I searched for the thickness of a film with (11-20) faces at which the calculated mean nearest-neighbour distance of TaNbCN (P3m1) equals 2.1164 Å within 0.0040 Å. All runs used PET-OMAD-S in UPET. Only a fixed set of settings could be run, namely 4.5, 6, 7.5 and 9 Å.

The starting point was 6 Å, where the value came out as 2.0770 Å. The result lay below the target, and with only one run the direction was unclear. A run at 9 Å gave 2.1165 Å. This is within the tolerance, so the search ended there after two runs.